The search covers 10 crystals that contain bismuth and seeks a formation energy of -0.7385 eV/atom, within 0.0900 eV/atom, using PBEsol in VASP 6.6.1 for one candidate after another.

The candidates and their known mean atomic masses are as follows.

```
candidate            mean atomic mass (u)
FeBiSe3 (R3m)                         100
LaFeBi2O6 (R3)                         71
RuBi2 (Pnnm)                          173
PtBi (CsCl type)                      202
YIn2BiO6 (P-3m1)                       62
Sr2Pd4BiAsP2 (Amm2)                    95
NbBiO4 (Cmmm)                          61
TaBiO4 (I4_1/amd)                      76
Hf3Ru3BiAs2 (P3)                      133
CdGeBiP (R3m)                         106
```

For crystals that contain bismuth, earlier results link a higher mean atomic mass to a higher formation energy in most cases. The choice of the next candidate follows this trend.

Starting with NbBiO4, the search obtains -2.0735 eV/atom. The value is too low, so Hf3Ru3BiAs2, with a higher mean atomic mass of 133 u, comes next and gives -0.5603 eV/atom. The result exceeds the target. The search moves to a lower mean atomic mass and takes CdGeBiP (106 u), which gives 0.0835 eV/atom. The step to CdGeBiP goes the wrong way despite the rule of thumb. The mean atomic mass guides the search only roughly. Since the value lies above the target, the search picks YIn2BiO6, whose mean atomic mass of 62 u is lower. It gives -2.0372 eV/atom. A linear estimate from the last two results places the target near a mean atomic mass of 89 u. The closest candidate left is Sr2Pd4BiAsP2, at 95 u, which yields -0.7592 eV/atom. With this match, the search concludes after five runs.